Which of the 11 films that contain mercury reaches an ionisation energy of 5.09 eV, within 0.04 eV? The candidates are calculated in turn with LDA, using GPAW. The geometries entering these calculations come from an earlier relaxation with r2SCAN.

The band gap of each candidate is known from earlier calculations and is listed in the following table.

```json
[
  {"candidate": "Hg2TeS(11-20)", "crystal structure": "R3m", "film": "8.8 Å", "band gap (eV)": 0.7},
  {"candidate": "CdHgS2(100)", "crystal structure": "Pca2_1", "film": "7.2 Å", "band gap (eV)": 1.3},
  {"candidate": "CdHg4S5(100)", "crystal structure": "Imm2", "film": "6.2 Å", "band gap (eV)": 0.9},
  {"candidate": "Cd2HgTeS2(11-20)", "crystal structure": "P3m1", "film": "8.6 Å", "band gap (eV)": 1.1},
  {"candidate": "ZnHgSeS(11-20)", "crystal structure": "R3m", "film": "8.1 Å", "band gap (eV)": 1.1},
  {"candidate": "Cd2HgTe2Se(11-20)", "crystal structure": "P3m1", "film": "4.5 Å", "band gap (eV)": 1.7},
  {"candidate": "HgTe(110)", "crystal structure": "zinc blende", "film": "11.5 Å", "band gap (eV)": 0.3},
  {"candidate": "KHgSe(001)", "crystal structure": "C2/m", "film": "21.7 Å", "band gap (eV)": 0.7},
  {"candidate": "HgSe(110)", "crystal structure": "zinc blende", "film": "13.0 Å", "band gap (eV)": 0.3},
  {"candidate": "Mg3HgSe2S2(11-20)", "crystal structure": "P3m1", "film": "10.4 Å", "band gap (eV)": 1.7},
  {"candidate": "BeCdHgSe3(11-20)", "crystal structure": "P3m1", "film": "8.1 Å", "band gap (eV)": 1.3}
]
```

For films that contain mercury, earlier results indicate that a larger band gap mostly goes with a higher ionisation energy, and the choice of candidates is guided by this. For CdHgS2(100), taken first, the result is 6.11 eV. Too high. We move to a smaller band gap and take Hg2TeS(11-20), whose band gap is 0.7 eV. The result is 5.43 eV. The value is above the target, which points to a smaller band gap. Accordingly, HgTe(110) (band gap 0.3 eV) is calculated and gives 5.09 eV. This crystal is therefore the one that was sought, and the search ends here.